Calculations with PET-MAD-S 1.6 in UPET are used to find the biaxial strain in the (001) plane at which the density of TiNbN2 (P4/mmm) equals 6.884 g/cm³ within 0.020 g/cm³. The available settings are -1.6, -0.8, 0, +0.8 and +1.6 %. No other setting can be run.

Starting at -0.8 %, the result is 6.966 g/cm³. It is known that stretching a crystal usually lowers its density. Because the current value is too high, the next run used +0.8 % and obtained 6.788 g/cm³. The last two runs, joined by a straight line, point to about -0.06 %. At 0 %, the nearest available setting, the result is 6.877 g/cm³. That result is within the tolerance, and the search stops after three runs.